# Control of the minimum direct gap of W2MoS6 (P3m1) by way of the biaxial strain in the (0001) plane

At which biaxial strain in the (0001) plane does the minimum direct gap of W2MoS6 (P3m1) reach 1.29 eV, within 0.04 eV? Calculations with r2SCAN in VASP are used to find out. All structures had been relaxed with r2SCAN+D3(BJ) before these calculations. Results can be obtained at -3, -1.5, 0, +1.5 and +3 %, but not at intermediate settings.

At 0 %, the starting point, the result is 1.60 eV.

This is too high, and one run does not show which direction to take. A second run at -1.5 % gives 1.79 eV.

A straight line through the last two runs reaches the target at about +2.4 %. The nearest available setting is +3 %, which gives 1.27 eV.

The target was 1.29 eV. This result is within the tolerance, so no further run is needed.

The runs described above are listed below in the order in which they were made.

```
strain (%)  minimum direct gap (eV)
0                              1.60
-1.5                           1.79
3                              1.27
```